The aim is to find the pressure at which the density of Nb2Pd3Se8 (Pbam) reaches 6.706 g/cm³, within 0.070 g/cm³. Calculations with PBEsol in Quantum ESPRESSO 7.5 answer this. The set of possible settings was limited to 0, 1.5, 3 and 6 GPa.

We begin at 0 GPa. The result is 6.579 g/cm³. The result so far is too low. It is known that pressure raises the density. The next run therefore uses 3 GPa. It gives 7.146 g/cm³.

The results at 0 GPa and 3 GPa bracket the target. So 1.5 GPa, which lies in between, is tried next. The result is 6.929 g/cm³. The settings 0 GPa and 1.5 GPa are neighbours, and their results bracket the target of 6.706 g/cm³. Both results miss the tolerance. The closest result, 6.579 g/cm³, comes from 0 GPa. Interpolating linearly between the two gives an estimate of about 0.5 GPa.